I wanted the strain along [001] under uniaxial stress at which Sr2ZrSnO6 (I4/m) has a volume per atom of 13.56 Å³, to within 0.01 Å³. To find it, I ran PBEsol in ABINIT 10.8.3. Runs are possible at -1.6, -0.8, 0, +0.8 and +1.6 % and at no other settings.

Starting at 0 %, I get 13.47 Å³.

The result so far is too low. Since stretching a crystal usually gives it more volume, I moved to +1.6 %, which gives 13.56 Å³. This meets the target of 13.56 Å³ within the tolerance, and I stopped after two runs.